This entry searches 13 crystals of space group I4/mmm for one with a maximum zone-centre phonon frequency without LO shift of 692.78 cm⁻¹, within 20.00 cm⁻¹. Each candidate is calculated in turn with PET-OMAD-S in UPET.

For each candidate, the bulk modulus is known from earlier calculations:

| candidate | bulk modulus (GPa) |
|---|---|
| TaMo2 | 234.7 |
| Cd2SnS3 | 70.5 |
| CaPd2P2 | 119.6 |
| ScZr2C3 | 205.1 |
| Nb4CN2 | 251.3 |
| BaMg2Si2 | 48.0 |
| K3BrCl2 | 16.8 |
| TiH2 | 139.4 |
| YAu2 | 107.3 |
| Ba2HfO4 | 113.7 |
| TaW2 | 250.7 |
| TiTaAl2 | 129.9 |
| Zn3Te2Se | 68.8 |

For crystals of space group I4/mmm, earlier results point to a simple pattern: the bulk modulus and the maximum zone-centre phonon frequency without LO shift tend to rise together. A higher bulk modulus mostly means a higher maximum zone-centre phonon frequency without LO shift, and the choice follows from that. A first calculation for TiTaAl2 yields a maximum zone-centre phonon frequency without LO shift of 317.36 cm⁻¹. Too low. Moving to a higher bulk modulus, the next choice is TaMo2 (234.7 GPa), which yields 266.44 cm⁻¹. TaMo2 breaks the rule of thumb, moving away from the target. So the bulk modulus is only a rough guide, and the search goes on from here. Since the result is below the target, a crystal with a higher bulk modulus comes next. Nb4CN2, at 251.3 GPa, gives 696.00 cm⁻¹. This crystal is within the tolerance, and the search is complete.